My question here is simple: what biaxial strain in the (11-20) plane brings the minimum direct gap of Mg2GeSnO6 (R3) to 2.272 eV, give or take 0.020 eV? To find out, I ran PBEsol calculations in GPAW 26.7.0. The atomic positions and cells had been relaxed with PBE before I ran these calculations. The settings available to me were limited to -2, -1, 0, +1 and +2 %.

At 0 %, the result is 2.425 eV. That is too high, and one run does not tell me which way to go, so I tried -2 % next. It gives 2.571 eV. A straight line through the last two runs reaches the target at about +2.1 %. The nearest setting available is +2 %, and it gives 2.108 eV. By a straight line through the last two points, the target should lie around +0.6 %. At +1 %, the nearest setting, the result is 2.270 eV. Since this is within the tolerance, there was no need for another run.